So we have 12 crystals that contain oxygen to pick from. Target minimum direct gap: 6.574 eV, tolerance 0.200 eV. Calculations are HSE06 in VASP 6.6.1, one crystal at a time. Before these runs, the structures had already been relaxed, using PBE+D3(BJ).

For each candidate we already know the mean atomic mass. Here it is:

```json
[
  {"candidate": "SrO", "structure": "P4/nmm", "mean atomic mass (u)": 52},
  {"candidate": "ZnSnO2", "structure": "Pm", "mean atomic mass (u)": 54},
  {"candidate": "AuBiH4O4", "structure": "P2/m", "mean atomic mass (u)": 47},
  {"candidate": "Si3As2O9", "structure": "P6_3/m", "mean atomic mass (u)": 27},
  {"candidate": "Ta2BiPS4O4", "structure": "Cm", "mean atomic mass (u)": 66},
  {"candidate": "KLiH2O2", "structure": "C2", "mean atomic mass (u)": 13},
  {"candidate": "AgIO4", "structure": "I-42m", "mean atomic mass (u)": 50},
  {"candidate": "MgGeO3", "structure": "P4mm", "mean atomic mass (u)": 29},
  {"candidate": "MgTiO3", "structure": "P4mm", "mean atomic mass (u)": 24},
  {"candidate": "TiPb9O11", "structure": "P4", "mean atomic mass (u)": 99},
  {"candidate": "KNbSb2O6", "structure": "P4mm", "mean atomic mass (u)": 47},
  {"candidate": "Zn3CdSn2O6", "structure": "Pmm2", "mean atomic mass (u)": 53}
]
```

We look at earlier results for crystals that contain oxygen. Those with a higher mean atomic mass mostly show a smaller minimum direct gap. So we choose with that in mind.

The first run is SrO, and it gives 4.701 eV. That's below the target. We go for a lower mean atomic mass: Si3As2O9, with 27 u. Result: 6.545 eV. Good. This is the crystal we wanted.